**Tuning the mean nearest-neighbour distance of TiAu2 (I4/mmm) by thickness of a film with (001) faces**

The question is at which thickness of a film with (001) faces the mean nearest-neighbour distance of TiAu2 (I4/mmm) reaches 2.8385 Å, within 0.0009 Å. Calculations with MACE-MPA-0 in MACE 0.3.16 answer it. Runs are available only at 4.2, 8.5, 12.7 and 16.9 Å.

The first run, at 4.2 Å, gives 2.8479 Å.
The starting setting was the most extreme one available. Its value exceeded the target. Settings on the far side do not exist, so the search moved the other way. With 8.5 Å, the value is 2.8390 Å.
The target of 2.8385 Å is reached within the tolerance. The search ends here after two runs.